The share of Ge replaced by As is sought at which Ge7Sn (Amm2) has a lattice parameter a of 4.133 Å (tolerance 0.004 Å). Runs are done with r2SCAN in the unnamed plane-wave code. Only 0, 3.57, 7.14 and 14.29 % are available as settings for the runs.

A first run at 3.57 % gives a value of 4.112 Å.
The value falls short of the target. To establish which way to go, a run at 14.29 % follows. It gives 4.170 Å.
A straight line through the two latest points meets the target near 7.5 %, so 7.14 % is chosen. Result: 4.131 Å.
The search ends here, since the result is close enough to the target. Total: three runs.

The following table records each of the runs above in the sequence in which they were made.

```
share replaced (%)  a (Å)
3.57                4.112
14.29               4.170
7.14                4.131
```